Searching among crystals of two elements for a given Young's modulus

The task is to find, among 10 crystals of two elements, a crystal with a Young's modulus of 38.1 GPa, to within 4.0 GPa. Each candidate is calculated separately with vdW-DF-C09 in SIESTA.

Earlier calculations provide a useful starting point. The table lists the mean nearest-neighbour distance of every candidate.

```
candidate   structure  mean nearest-neighbour distance (Å)
Ge3C             P3m1                                 2.15
CdSb2          Pna2_1                                 2.79
Ni3Si      Cu3Au type                                 2.45
HfO2         I4_1/amd                                 2.06
HgCl2            R-3m                                 2.69
MoS2         P6_3/mmc                                 2.41
ZnAg        CsCl type                                 2.70
MgAg        CsCl type                                 2.85
PdPb2          I4/mmm                                 2.97
CdCl2            R-3m                                 2.64
```

In earlier results for crystals of two elements, crystals with a larger mean nearest-neighbour distance mostly show a lower Young's modulus. The choice of candidate follows this trend.

The search opens with Ni3Si, whose Young's modulus turns out to be 285.6 GPa. We are above the target, so the next crystal should have a larger mean nearest-neighbour distance. MgAg fits, with 2.85 Å, and gives 96.1 GPa. A linear estimate from the last two results points to a mean nearest-neighbour distance of about 2.97 Å. Among the remaining crystals, PdPb2 is closest at 2.97 Å, and it yields 36.1 GPa. PdPb2 meets the target with 36.1 GPa. The search ends after three runs.